# A worked example: the band gap of Zr3HfO8 (P-4m2) as a function of the strain along [001] under uniaxial stress

Using PBE in CP2K, we will search for the strain along [001] under uniaxial stress at which the band gap of Zr3HfO8 (P-4m2) comes to 4.112 eV, allowing a deviation of 0.005 eV. Before you choose, check which settings are available. The calculations exist only for 0, +1.2, +2.4 and +3.6 %.

Our first try is at +3.6 %, and it gives 4.172 eV. At this point the search has one direction open: the first run used an end setting and its value was too high. So +2.4 % is next, and it gives 4.140 eV.

Next, we draw a straight line through the last two points. It meets the target near +1.4 %, so we run at +1.2 %, the closest setting, and get 4.112 eV. Here the result matches the target of 4.112 eV within the tolerance, and the search ends.